Among 10 films that contain tantalum, one with a density of states near the Fermi level of 0.353 states/eV per atom, within 0.030 states/eV per atom, is sought. Calculations with LDA in SIESTA are run one candidate at a time.

The table below shows the mean nearest-neighbour distance for each candidate. The values come from earlier calculations.

```
candidate	crystal structure	film	mean nearest-neighbour distance (Å)
TaN(10-10)	P-62m	7.5 Å	2.0638
Ta7V2B6(100)	–	9 Å, V at the surface	2.1342
Ta2Nb3B5(001)	–	8 Å, Ta at the surface	2.0610
HfTaC2(110)	P4/mmm	9.0 Å	2.1733
Ta2NbPN2(10-10)	–	9 Å, P at the surface	2.1478
TaMo(010)	–	9 Å, Ta at the surface	2.6990
Ta2Cr3Mo5(010)	–	11 Å, Ta at the surface	2.5676
TaWMo2(010)	–	9 Å, W at the surface	2.6604
Ta2Nb3Mo4(10-10)	–	12 Å, Ta at the surface	2.6504
TaW2(001)	Fmmm	6.7 Å	2.7179
```

For films that contain tantalum, earlier results link the mean nearest-neighbour distance and the density of states near the Fermi level. A larger mean nearest-neighbour distance mostly means a higher density of states near the Fermi level. The choice of candidates follows this rule.

TaMo(010) is the first candidate. It gives 0.887 states/eV per atom. This is too high, so the next candidate has a smaller mean nearest-neighbour distance: Ta7V2B6(100), with 2.1342 Å. It gives 0.651 states/eV per atom. The value exceeds the target. Ta2Nb3B5(001), whose mean nearest-neighbour distance is smaller at 2.0610 Å, is calculated next. It gives 0.252 states/eV per atom. Joining the last two results by a straight line points to a mean nearest-neighbour distance near 2.0795 Å. TaN(10-10) is nearest among those left, with 2.0638 Å, and gives 0.366 states/eV per atom. This crystal meets the target. The search took four runs.